### Hf3VN4 (Cmmm): finding the share of Hf replaced by Zr that gives a chosen lattice parameter b

We seek the share of Hf replaced by Zr at which the lattice parameter b of Hf3VN4 (Cmmm) comes to 8.8402 Å, within 0.0040 Å. Each run is a calculation with PBEsol in the unnamed plane-wave code. The available runs are limited to 0, 33.3, 66.7 and 100 %.

Starting at 33.3 %, we obtain 8.8571 Å. With the value above the target, a probe at 0 % follows. It returns 8.8394 Å. With this result the target is met within the tolerance. In total the search took two runs. An interpolation between the runs places the exact value of 8.8402 Å near 1.5 %.